## Finding the right biaxial strain in the (001) plane for a chosen minimum direct gap in PbTe (rock salt)

The goal is a minimum direct gap of 0.54 eV for PbTe (rock salt), give or take 0.01 eV. The question is what biaxial strain in the (001) plane gets there. We use PBEsol calculations in VASP 6.6.1 to find out. Runs were possible at a fixed set of settings only. These were -2, -1, 0, +1 and +2 %.

A first calculation at +1 % gives 0.69 eV. That is too high. One run does not show which way to go, so we try −1 %. It gives 0.60 eV.

A linear estimate from the last two results points to about −2.3 %. We run the closest setting, −2 %, and get 0.53 eV. That meets the target of 0.54 eV, so the search is over.